The question here concerns ZrTi3Si4 (Pmmm): for what strain along [100] under uniaxial stress is its mean nearest-neighbour distance equal to 2.640 Å, within 0.001 Å? I address it with PBEsol, as implemented in VASP. The available data are limited to the settings -1, 0, +1 and +2 %.

At 0 %, the starting point, the result is 2.631 Å. It is known that stretching a crystal usually moves its atoms apart. With the current value too low, this points me towards +1 %, where the result is 2.640 Å. That is close enough to 2.640 Å, and the search is complete.